In this exercise, we look for the strain along [0001] under uniaxial stress at which ZrSi3GeSnN8 (R3m) has a density of 5.45 g/cm³, to within 0.01 g/cm³. The calculations use PET-OMAD-S in UPET. You can only run the calculation at the following settings: -1.2, 0, +1.2 and +2.4 %.

Starting at -1.2 %, we obtain 5.57 g/cm³. The current value is too high. We know that stretching a crystal usually lowers its density. That points to +1.2 % as the next setting, and it gives 5.50 g/cm³. From a straight line through the last two points, the target should lie near +2.9 %. The closest setting we can use is +2.4 %, and there the result is 5.46 g/cm³. That meets the target of 5.45 g/cm³ within the tolerance, and the search ends.

To keep track, every run mentioned above is listed here in the order in which it was made.

```
strain (%)  density (g/cm³)
-1.2                   5.57
1.2                    5.50
2.4                    5.46
```